## Selecting from crystals that contain vanadium by net spin moment per atom

Which of 10 crystals that contain vanadium has a net spin moment per atom of 0.27 μB within 0.01 μB? Net spin moment per atom is calculated one candidate at a time with optB88-vdW in SIESTA. Crystal structures relaxed with PBE+D3(BJ) before these calculations.

From previous calculations, the candidates have the following densities of states near the Fermi level:

<table>
<tr><th>candidate</th><th>DOS within 0.2 eV of the Fermi level (states/eV per atom)</th></tr>
<tr><td>VPtSe4 (P-3m1)</td><td>0.5</td></tr>
<tr><td>VWSe2S2 (P-6m2)</td><td>0.4</td></tr>
<tr><td>VPtTe4 (P2/m)</td><td>0.6</td></tr>
<tr><td>HfTiVTe6 (P3m1)</td><td>0.5</td></tr>
<tr><td>VInTe2Se2 (P-6m2)</td><td>0.6</td></tr>
<tr><td>VPBr (P3m1)</td><td>0.7</td></tr>
<tr><td>HfVSnTe6 (P3m1)</td><td>0.6</td></tr>
<tr><td>VAsBr (P3m1)</td><td>0.7</td></tr>
<tr><td>HfTaVTe6 (P3m1)</td><td>0.6</td></tr>
<tr><td>VWSeS3 (P3m1)</td><td>0.4</td></tr>
</table>

Earlier results for crystals that contain vanadium show that a higher density of states near the Fermi level mostly goes with a larger net spin moment per atom. This guides the choice of candidates.

Candidate 1 is HfTiVTe6, with a net spin moment per atom of 0.13 μB. Below the target, so a higher density of states near the Fermi level is tried next. VPBr, at 0.7 states/eV per atom, gives 0.33 μB. The value is above the target, so the next candidate has a lower density of states near the Fermi level. This is VPtTe4 (0.6 states/eV per atom), which gives 0.27 μB. The search ends with VPtTe4 at 0.27 μB, meeting 0.27 μB after three runs.